## Searching among films that contain phosphorus for a chosen minimum direct gap

Goal: find which of 8 films that contain phosphorus has a minimum direct gap of 1.2 eV, within 0.1 eV. We calculate the minimum direct gap one candidate at a time with PBE in GPAW. The table lists the mean nearest-neighbour distance of every candidate, taken from earlier calculations.

```
candidate        crystal structure   film  mean nearest-neighbour distance (Å)
AlP(110)               zinc blende  7.7 Å                                 2.35
Al2InP2N(11-20)               P3m1  5.6 Å                                 2.18
In3SbAsP(010)                   Cm  6.6 Å                                 2.64
Al4InAs2P3(010)                 Cm  4.0 Å                                 2.36
Al2PN(11-20)                  P3m1  3.5 Å                                 1.92
P2Te3(010)                    Pnma  5.8 Å                                 2.54
Al3InP4(11-20)                P3m1  9.9 Å                                 2.38
YInP2(11-20)                  R-3m  4.0 Å                                 2.58
```

Earlier results for films that contain phosphorus show that those with a larger mean nearest-neighbour distance mostly have a smaller minimum direct gap. This guides the choice of candidates.

AlP(110) goes first, with a minimum direct gap of 1.8 eV.

The result lies above the target. Next is YInP2(11-20), whose mean nearest-neighbour distance is larger (2.58 Å), and it yields 1.1 eV.

That matches 1.2 eV, and the search ends with this crystal after two runs.